I ask at which pressure the lattice parameter a of Ni3B (Pnma) reaches 5.1222 Å, within 0.0050 Å, and answer this with optB88-vdW calculations in SIESTA. Only the settings 0, 3, 6 and 12 GPa could be computed, so the answer has to be chosen from among them.

I start at 0 GPa and obtain 5.1854 Å. At this point my result was too high. It is known that pressure usually shortens the lattice parameters, so the next setting I chose was 3 GPa, and it yielded 5.1412 Å. Moving on in the same direction to 6 GPa, since the last step fell short, I find 5.1211 Å. This is close enough to 5.1222 Å to meet the tolerance, and I stopped there.